The question is which biaxial strain in the (001) plane brings the strain normal to the plane of K6TaNbSe16 (C2) to −1.190 %, within 0.200 %. Calculations with PBE in VASP 6.6.1 answer it. The available settings are -2, -1, +1 and +2 %. No others can be run.

At −2 %, the first result is 2.291 %. The value so far is too high. It is known that a crystal that is stretched in a plane usually gets thinner across it. This points to −1 %. The run there gave 1.122 %. A straight line through the last two runs reaches the target near +1.0 %. The nearest available setting is +1 %. It gives −1.092 %. This matches the target within the tolerance. The search ends here.